The task is to determine at which pressure the minimum optical phonon frequency of CsRbPtCl6 (F-43m) comes to 74.4 cm⁻¹ within 1.0 cm⁻¹. Each run is a PBEsol calculation in VASP. We are restricted to the settings 0, 2, 4 and 8 GPa, and no other runs can be performed.

Our first run is made at 0 GPa, and it gives 49.5 cm⁻¹. The first run sat at the very edge of the available settings, and its value came out too low. That leaves only one direction in which to move, so the next run uses 2 GPa. The result is 62.9 cm⁻¹. Drawing a straight line through the last two results, we expect the target near 3.7 GPa. We therefore run at 4 GPa, the closest setting available, and obtain 68.5 cm⁻¹. A straight line through the last two runs reaches the target at about 6.1 GPa. The nearest available setting is 8 GPa, and it gives 74.4 cm⁻¹. The result is within the tolerance of the target, so we stop here, having made four runs.